For CsBiF6 (R-3), I searched for the biaxial strain in the (0001) plane that gives a density of 4.489 g/cm³ within 0.007 g/cm³, using PET-OMat-S in UPET. There are no runs outside -1, -0.5, 0, +0.5 and +1 %, so intermediate settings cannot be checked.

I began at +0.5 % and got 4.449 g/cm³. The last value is too low, and stretching a crystal usually lowers its density. The next setting is therefore -0.5 %, with a result of 4.528 g/cm³.

A straight-line estimate through the last two runs gives about -0.01 %. Running the nearest setting, 0 %, yields 4.490 g/cm³. This meets the target within the tolerance. Total: three runs.

All runs described above, in the order they were made:

| strain (%) | density (g/cm³) |
|---|---|
| 0.5 | 4.449 |
| -0.5 | 4.528 |
| 0 | 4.490 |